Which of 11 crystals that contain magnesium has a minimum direct gap of 1.913 eV, within 0.100 eV? I calculated the minimum direct gap with revPBE in GPAW, one candidate at a time. Before the calculations, the crystal structures had been relaxed with PBE. The table below gives the known mean atomic mass of every candidate.

```
candidate,structure,mean atomic mass (u)
MgZnCd2S4,I-4,55.3
MgTi2O5,Cmc2_1,25.0
Mg2SO4,P2/c,20.7
BaSrMg4As4,P-3m1,62.2
Mg2CdO3,P3m1,34.8
Mg3ZnO4,I4/mmm,25.3
MgSiN2,Pna2_1,20.1
MgTi2O5,Cmcm,25.0
Mg2TiGeO6,R3,26.5
MgSiO3,Ibam,20.1
MgHf2ZnO6,Pmc2_1,54.3
```

For crystals that contain magnesium, earlier results indicate that a higher mean atomic mass mostly goes with a smaller value of minimum direct gap, and I chose the candidates with this in mind.

A first run for BaSrMg4As4 gives 1.481 eV. The result lies below the target, so the next candidate was MgZnCd2S4, with a lower mean atomic mass of 55.3 u. Its result is 1.879 eV. This crystal is the one I was looking for.